Among 16 crystals that contain ruthenium, we look for one with a density of 5.993 g/cm³ ± 0.400 g/cm³. Candidates are calculated one by one with PBE in VASP. The mean atomic mass of each candidate is known in advance and given below.

| candidate | structure | mean atomic mass (u) |
|---|---|---|
| RuSiGe3 | P4/mmm | 69.4 |
| Ho3RuP | P6/mmm | 125.4 |
| RuW3 | I4/mmm | 163.1 |
| RuSi4 | I4_1/amd | 42.7 |
| RuBrCl4 | P-43m | 53.8 |
| Ru5Mo | P-6m2 | 100.2 |
| CsRu | Fd-3m | 117.0 |
| AlRu2 | I4_1/amd | 76.4 |
| RuSi5 | P6/mmm | 40.2 |
| RuMoB4 | P6/mmm | 40.0 |
| LiRuSe2 | P-6m2 | 66.5 |
| RuSi4 | R-3m | 42.7 |
| KRu4 | I4/m | 88.7 |
| Ru2Mo | P-3m1 | 99.4 |
| RuBrCl4 | P4/mmm | 53.8 |
| TaRu2 | P-62m | 127.7 |

The choice follows a trend from earlier results for crystals that contain ruthenium: where the mean atomic mass is higher, the density is mostly higher as well.

AlRu2 is calculated first and gives 8.368 g/cm³. This is too high, so the next candidate has a lower mean atomic mass: RuBrCl4 (P-43m), at 53.8 u. It gives 2.485 g/cm³. The last two results, joined by a straight line, point to a mean atomic mass of roughly 67.3 u. Among those left, LiRuSe2 is closest at 66.5 u, and its result is 5.885 g/cm³. This crystal is the match, and the search concludes.